The task is to find, among 13 crystals of space group R3, a crystal with an effective electron mass of 0.315 mₑ, give or take 0.020 mₑ. We compute the candidates one by one with WC in SIESTA. The table lists the minimum direct gap of each candidate from earlier calculations.

```
candidate   minimum direct gap (eV)
ScGa2InO6                      2.75
ScGa2InSe6                     0.53
ScAlGa2O6                      3.95
TiZn2PbO6                      1.27
Hf2ZnCdO6                      3.55
ZnCdGe2O6                      1.88
ScAlIn2O6                      2.77
AlGa2InO6                      2.55
ScAlGaInS6                     1.57
KNaNb2O6                       1.89
Al3GaSe6                       0.75
ScIn3O6                        2.07
ZnCdSn2O6                      1.09
```

For crystals of space group R3, those with a larger minimum direct gap mostly have a larger effective electron mass. We use this to choose the next candidate.

We start with ScGa2InO6, which gives 0.290 mₑ.

The value is below the target. We move to a larger minimum direct gap and try ScAlIn2O6 (2.77 eV), which gives 0.320 mₑ.

This crystal is the one we were looking for.